We search 12 crystals that contain tantalum for a formation energy of -1.2675 eV/atom. The tolerance is 0.0400 eV/atom. Candidates are calculated one at a time with r2SCAN+SOC in the unnamed plane-wave code. Previous calculations already give one property for each candidate. That property is the volume per atom. The table shows it.

| candidate | structure | volume per atom (Å³) |
|---|---|---|
| Ti2TaPd3Ge3 | Amm2 | 15.6 |
| Ti2TaWN2 | P4mm | 12.3 |
| Ta2NbVN4 | Pmm2 | 10.3 |
| TaWMo2N2 | P4mm | 12.1 |
| TaNbP2 | P4/mmm | 16.1 |
| TiTa | Cmmm | 17.5 |
| TaMoN | P4/nmm | 12.3 |
| Ti2Ta2CN | P3m1 | 13.1 |
| Ti2TaGe6 | C222 | 15.8 |
| Ta2V2Si4As3P | I4mm | 14.9 |
| TiTaVN3 | P-6 | 10.4 |
| TaMoN2 | P6_3/mmc | 10.4 |

Among crystals that contain tantalum, a larger volume per atom mostly goes with a higher formation energy. Earlier results show this. It guides which candidate to try next.

The search begins with TaWMo2N2, which gives -0.5171 eV/atom. The last result is too high. So the next candidate has a smaller volume per atom: Ta2NbVN4, at 10.3 Å³. It gives -1.2930 eV/atom. This is the crystal we wanted. No further candidates are needed.